## Finding a crystal with a chosen minimum direct gap among crystals that contain mercury

Which of 12 crystals that contain mercury has a minimum direct gap of 0.79 eV, within 0.02 eV? I calculate the minimum direct gap candidate by candidate with LDA in SIESTA 5.4.2. Known beforehand is the mean atomic mass of each candidate, as listed here:

```
candidate     structure  mean atomic mass (u)
ZnHg2PbTe4          R3m                 148.0
HgPb3S4            R-3m                 118.8
MgCdHg3Te5         Imm2                 137.6
MgHgTeSe            R3m                 107.9
MgHgSe2            P3m1                  95.7
Mg2CdHg2Se5       I-4m2                  95.7
Zn2Hg3Pb3Se8       Cmm2                 124.1
Cu2HgSiS4        Pmn2_1                  60.5
Mg3Zn2Hg3Se8       Cmm2                  89.8
Zn2HgS3             R3m                  71.3
Cd4HgS5            Imm2                  81.1
HgSO4             F-43m                  49.4
```

Among crystals that contain mercury, a higher mean atomic mass has mostly gone with a smaller minimum direct gap in earlier results. I let this guide my choice.

The first candidate is HgSO4, which gives 2.42 eV. With the result above the target, I go to a higher mean atomic mass and calculate MgCdHg3Te5 (137.6 u). It gives 0.17 eV. From a straight line through the previous two points, I expect the target at a mean atomic mass of roughly 113.3 u. I calculate MgHgTeSe (107.9 u), the nearest one left, and obtain 0.34 eV. Too low. The next candidate has a lower mean atomic mass: Cd4HgS5 (81.1 u). The result is 0.75 eV. A straight line through the last two results puts the target at a mean atomic mass of about 78.5 u. Among the remaining candidates, Zn2HgS3 comes nearest (71.3 u). It gives 0.78 eV. This crystal is the one I was looking for, so the search ends here.